**Finding the share of Mn replaced by Fe that gives Mn3Co2Ni7 (P2/m) a target mean nearest-neighbour distance**

To find the share of Mn replaced by Fe at which Mn3Co2Ni7 (P2/m) has a mean nearest-neighbour distance of 2.4924 Å (within 0.0007 Å), I ran a series of MACE-MPA-0 calculations in MACE 0.3.16. The available settings are limited to 0, 33.3, 66.7 and 100 %, so the answer has to be taken from among these.

At 0 %, the calculation gives 2.5161 Å. Since the starting point was an extreme setting and the result was too high, the search can only move in one direction. The next candidate is 66.7 %, and it yields 2.4945 Å. Going further in the same direction, at 100 %, the result was 2.4928 Å. That is close enough to the target of 2.4924 Å, and the search concludes after three runs.

The table that follows lists each of the runs described above, in the order in which they were carried out.

| share replaced (%) | mean nearest-neighbour distance (Å) |
|---|---|
| 0 | 2.5161 |
| 66.7 | 2.4945 |
| 100 | 2.4928 |